## Screening films that contain zinc for a target ionisation energy

The aim here is to find which of 9 films that contain zinc has an ionisation energy of 5.82 eV within 0.03 eV, calculating the ionisation energy with r2SCAN+D4 in the unnamed code for one candidate at a time. Each structure entered these calculations after a prior relaxation with r2SCAN.

The following table gathers the band gap of the candidates, taken from earlier calculations.

| candidate | crystal structure | film | band gap (eV) |
|---|---|---|---|
| MgZn3Cd2O6(10-10) | P31m | 5.1 Å | 1.786 |
| MgZn2Cd3O6(10-10) | P31m | 15.2 Å | 1.140 |
| MgZnSe2(11-20) | P3m1 | 6.2 Å | 3.054 |
| ZnHgTeSe(11-20) | P3m1 | 6.4 Å | 1.822 |
| ZnCd2S3(100) | C2 | 12.0 Å | 2.151 |
| ZnSe(11-20) | wurtzite | 6.1 Å | 2.807 |
| Zn2BeSe2S(11-20) | P3m1 | 3.8 Å | 3.622 |
| MgZn4S5(100) | Imm2 | 5.7 Å | 3.083 |
| HgZnTe2(11-20) | R3m | 6.7 Å | 1.391 |

Among films that contain zinc, a larger band gap has mostly gone along with a higher ionisation energy in earlier results, which served as a guide in this search.

Starting with HgZnTe2(11-20), the calculation yields 5.29 eV. Since the result lies below the target, the next candidate has a larger band gap. It is ZnCd2S3(100), at 2.151 eV, and it gives 6.29 eV. A linear estimate from the two latest results places the target near a band gap of 1.794 eV, so MgZn3Cd2O6(10-10), whose band gap of 1.786 eV is the closest among those remaining, is next. It gives 5.82 eV. This is the crystal the search was looking for, so no further candidates were examined.